# Identifying films that contain barium with a target ionisation energy

This study searches 10 films that contain barium for an ionisation energy of 5.0 eV within 0.2 eV. Each candidate is evaluated in turn with HSE06@PBE as implemented in GPAW. The calculations employ structures relaxed in advance with PBE. The band gap of each candidate, known from earlier calculations, is listed below.

```
candidate        crystal structure    film  band gap (eV)
BaTe(110)                rock salt  22.6 Å            2.0
BaSrF4(11-20)                 R-3m   6.4 Å            7.2
BaO2(001)                   I4/mmm   6.9 Å            4.2
Ba2SO(11-20)                  P3m1   4.6 Å            3.0
BaCaF4(11-20)                 R-3m   4.2 Å            7.7
BaCl2(010)                    Pnma   9.4 Å            6.3
BaSiN2(001)                   Cmce   3.8 Å            2.3
BaAg2SnSe4(010)               I222   3.9 Å            2.7
BaAg2S2(11-20)               P-3m1   4.4 Å            2.3
BaO(110)                 rock salt   6.0 Å            2.2
```

In the case of films that contain barium, earlier work shows that a larger band gap is largely associated with a higher ionisation energy, and the search is steered accordingly.

For the first candidate, BaSiN2(001), the calculated ionisation energy is 3.6 eV. Since the result lies below the target, the next candidate should have a larger band gap. The choice is BaO2(001) (4.2 eV), giving 5.7 eV. A straight line through the last two results places the target at a band gap of about 3.6 eV. Of the remaining candidates, Ba2SO(11-20) (3.0 eV) comes closest and gives 4.5 eV. On the basis of the results obtained and the rule guiding the search, the sought crystal is expected to have a band gap between 3.0 eV and 4.2 eV. None of the remaining untested candidates falls within this interval, and the search therefore ends without a match after three runs. The closest result was obtained for Ba2SO(11-20), at 4.5 eV.